# Solution: the biaxial strain in the (001) plane needed for a given volume per atom of NiF2 (P4_2/mnm)

Problem: find the biaxial strain in the (001) plane for which the volume per atom of NiF2 (P4_2/mnm) is 11.01 Å³, within 0.02 Å³. Method: calculations with r2SCAN, carried out in GPAW. Calculations can only be carried out at the following settings: -1.6, -0.8, 0, +0.8 and +1.6 %.

We start at 0 %. The result is 11.12 Å³. The value so far is too high. Since stretching a crystal usually gives it more volume, the next setting to try is -1.6 %, which gives 10.93 Å³. From a straight line through the two latest points, the target should be near -0.93 %. At -0.8 %, the nearest possible setting, we get 11.02 Å³. This is within the tolerance of the target, so the search ends here.